Among 11 crystals that contain tin, we look for an effective electron mass of 0.9 mₑ within 0.1 mₑ. Candidates are run one after another with PBE in CP2K 2026.2. Below, each candidate is listed with its band gap from earlier calculations.

```
candidate    structure  band gap (eV)
Zr2SnPbO6         Pmm2          1.668
Cs4Sn3PbI12       I4/m          0.857
Zr3Sn3N8           P-6          0.974
SrSnB2O6           R-3          3.611
SiSnC2            P3m1          1.345
Tl2SnPbI6       P4/mmm          0.771
Ca2HfSnO6        Fm-3m          3.477
Zr2HfSnO8         Amm2          2.731
Ca3Ti2SnO9        Amm2          2.357
MgSnB2O6           R-3          3.589
Sr2MnSnO6        P-3m1          1.700
```

For crystals that contain tin, earlier results mostly pair a larger band gap with a larger effective electron mass. Candidates are picked with this in mind.

We start with Ca3Ti2SnO9, which gives 1.4 mₑ. Above target, so we choose a smaller band gap. Cs4Sn3PbI12 (0.857 eV) gives 0.2 mₑ. A straight line through the last two results puts the target at a band gap of about 1.732 eV. Of the candidates left, Sr2MnSnO6 comes nearest with 1.700 eV, and it gives 0.9 mₑ. The search is therefore over: this crystal meets 0.9 mₑ.